**Finding a target band gap among crystals that contain scandium**

Question: which of 9 crystals that contain scandium has a band gap of 1.550 eV, within 0.100 eV? Band gap was calculated one candidate at a time with r2SCAN in GPAW. The volume per atom of each candidate is known from earlier calculations:

```
candidate      structure  volume per atom (Å³)
ScHfGa4             Pmma                17.276
Sc2AlN3           I4/mmm                10.512
ScTaPb2O6          Fm-3m                13.438
Y3Sc3FeSbP            Pm                22.741
LuScAl2S6         P2_1/c                20.086
ScAlInN3            Imm2                10.848
ScAuSi      half-Heusler                19.547
ScAu2BiO4          P-3m1                15.959
ScPt           CsCl type                17.811
```

Among crystals that contain scandium, a larger volume per atom has mostly gone with a smaller band gap in earlier results, so the search uses that. ScTaPb2O6 first: 3.038 eV. Too high. Moving to a larger volume per atom, I ran ScAuSi (volume per atom 19.547 Å³) and got 0.476 eV. A linear estimate through the last two runs gives about 16.986 Å³ in volume per atom. The closest candidate not yet run is ScHfGa4, at 17.276 Å³. It gives 0.000 eV. ScHfGa4 breaks the expected trend, which shows that volume per atom does not account for everything. Since the value is too low, a smaller volume per atom is needed. ScAu2BiO4, with 15.959 Å³, gives 1.508 eV. That is close enough to 1.550 eV to be within the tolerance, so this crystal is the one sought.